Problem: from 14 sheets that contain oxygen, find a crystal with an electron affinity of 4.12 eV (tolerance 0.20 eV). The electron affinity is computed with r2SCAN+rVV10 in the unnamed plane-wave code for one candidate at a time. The table below gives the mean nearest-neighbour distance of every candidate, taken from earlier calculations.

```
candidate          form  mean nearest-neighbour distance (Å)
CrClO          2 layers                                 2.09
PdN2O6     single layer                                 1.33
ZnMoO4     single layer                                 1.83
NbI2O      single layer                                 2.34
MgMn2O8    single layer                                 1.63
PbSeO3         2 layers                                 1.83
SnO            5 layers                                 2.22
NiO2           3 layers                                 1.86
V2O5           2 layers                                 1.68
ZnSn2O3    single layer                                 2.10
CoMoTeO6       2 layers                                 1.85
Tl2O       single layer                                 2.52
ZnPb2O3    single layer                                 2.15
TiGeO3     single layer                                 1.91
```

For sheets that contain oxygen, earlier results suggest that a larger mean nearest-neighbour distance usually comes with a smaller electron affinity, so the choice follows that trend.

For PdN2O6, chosen first, the result is 5.31 eV. The last value is too high. Choosing a larger mean nearest-neighbour distance leads to MgMn2O8, with a mean nearest-neighbour distance of 1.63 Å, which gives 6.62 eV. Against the rule of thumb, MgMn2O8 lies further from the target than the previous candidate. Factors other than the mean nearest-neighbour distance also play a part. The search continues. Since the value exceeds the target, we turn to a crystal with a larger mean nearest-neighbour distance, ZnSn2O3 (2.10 Å). Its result is 2.91 eV. From a linear estimate, the target corresponds to a mean nearest-neighbour distance of roughly 1.95 Å. We therefore calculate TiGeO3, whose mean nearest-neighbour distance of 1.91 Å is nearest to this, and obtain 4.09 eV. Its result lies within the tolerance, so this is the crystal that was looked for.